# Searching crystals that contain germanium for a chosen effective electron mass

The aim was to find, among 14 crystals that contain germanium, one whose effective electron mass is 0.37 mₑ to within 0.03 mₑ, calculating candidates one after another with PBE in GPAW 26.7.0.

The minimum direct gap of every candidate is available from earlier calculations and is collected here.

```
candidate    structure  minimum direct gap (eV)
SiGeSn2O8         Cmmm                    1.117
Ge3N4             P31c                    2.058
Ag2GeS3         Cmc2_1                    0.541
GeSiO3            Amm2                    2.998
Zn2GeO3           P3m1                    1.007
Ge3Sn3N8           P-6                    0.568
ZrGe2O6           C222                    4.043
HfSi2GeO8         P3m1                    3.716
Ge4Se5S3            C2                    1.909
Hf2PdPtSiGe       Pmm2                    0.834
Mg2GeO4          P-3m1                    3.284
ZrGeO4          I4_1/a                    3.850
Si3Ge2SnN8          C2                    2.223
Si9Ge5              Cm                    0.937
```

The choice is guided by earlier results for crystals that contain germanium, in which a larger minimum direct gap mostly came with a larger effective electron mass.

1. The search began with HfSi2GeO8, with a result of 0.64 mₑ.
2. Since the result is too high, we chose Mg2GeO4, whose minimum direct gap is smaller at 3.284 eV, and obtained 0.37 mₑ.

That is close enough to the target, 0.37 mₑ, and the search ends with this crystal after two runs.